**Identifying a crystal with a specified Debye temperature among crystals of space group P4/mmm**

The task is to identify, among 12 crystals of space group P4/mmm, one with a Debye temperature of 184.42 K within 10.00 K. Calculations with PBEsol in VASP 6.6.1 are carried out for one candidate at a time.

Earlier calculations give the following values of the volume per atom for the candidates.

| candidate | volume per atom (Å³) |
|---|---|
| PtRu | 14.12 |
| CoRu2W | 13.05 |
| LiTiO2 | 8.47 |
| CoPdSi4 | 13.98 |
| AlNi2Cu | 11.16 |
| NaInO | 16.61 |
| BaSrF4 | 17.79 |
| Ru2WMo | 14.46 |
| TlCu4S3 | 16.74 |
| MgCd | 20.57 |
| BaPbTe2 | 37.91 |
| TaW2Mo3 | 15.79 |

For crystals of space group P4/mmm, a larger volume per atom has mostly been accompanied by a lower Debye temperature in earlier results. This relation is used to direct the search.

The first candidate is TlCu4S3, whose Debye temperature comes out as 211.96 K. As the value is too high, the search moved to a larger volume per atom, taking BaSrF4 (17.79 Å³). The outcome was 319.28 K. For BaSrF4, the rule of thumb did not hold: the result moved away from the target. Evidently more than the volume per atom is involved, and the search proceeds. Because the result is too high, a candidate with a larger volume per atom followed, namely MgCd with 20.57 Å³. The calculated value is 180.50 K. As this agrees with the target of 184.42 K, the crystal in question is the one sought, found after three runs.